**Adjusting the biaxial strain in the (001) plane to obtain a chosen volume per atom for ZrAs (rock salt)**

The aim is to find the biaxial strain in the (001) plane at which the volume per atom of ZrAs (rock salt) reaches 20.14 Å³, within 0.03 Å³. Calculations with PBEsol in VASP are used to answer this. Runs can be performed at 0, +0.5, +1 and +1.5 %, and at no settings in between.

A first calculation at 0 % returns 19.77 Å³.

At this point the result is too low. It is known that stretching a crystal usually gives it more volume. This points the search toward +0.5 %, where the value is 19.95 Å³.

From the last two runs, a linear estimate puts the target at about +1.03 %. The closest setting available is +1 %, and there the result is 20.12 Å³.

The result lies within the tolerance, and the search is complete after three runs.